Using the strain along [010] under uniaxial stress to bring the mean nearest-neighbour distance of HfTi3O8 (Pmmm) to a chosen value

We used UPET with PET-OMAD-S+D3(BJ) to work out which strain along [010] under uniaxial stress gave HfTi3O8 (Pmmm) a mean nearest-neighbour distance of 1.9591 Å, allowing 0.0007 Å either way. Only the settings -0.8, 0, +0.8 and +1.6 % are admissible for the calculations.

To begin with we ran at 0 %, and the result was 1.9538 Å. Since stretching a crystal usually moves its atoms apart, and our value was too low, we went to +0.8 % next. It came out at 1.9570 Å.

Joining the last two results with a straight line pointed to about +1.32 % for the target. The run at +1.6 %, the nearest available setting, gave 1.9603 Å. In the end no setting worked. The target of 1.9591 Å lay between the results for +0.8 % and +1.6 %, which were neighbours, but neither result fell within the tolerance. The closer one was +1.6 %, with 1.9603 Å. A straight line between the two results reached the target at about +1.31 %.